**The biaxial strain in the (0001) plane that gives SiGe5 (P-3m1) a chosen density**

At which biaxial strain in the (0001) plane does the density of SiGe5 (P-3m1) reach 5.15 g/cm³? A deviation of 0.01 g/cm³ is allowed. The runs use LDA in CP2K 2026.2. The settings at which a calculation may be performed are restricted to -3, -2, -1 and 0 %.

The first run is at −3 %. It gives 5.33 g/cm³.

So far the result was too high. It is known that stretching a crystal usually lowers its density. That pointed to −2 % as the next setting. The run gave 5.24 g/cm³.

The last two runs give a straight line. That line hits the target at roughly −1.0 %. So the next run is at −1 %. It yields 5.15 g/cm³.

This result is within the tolerance. In total the search used three runs.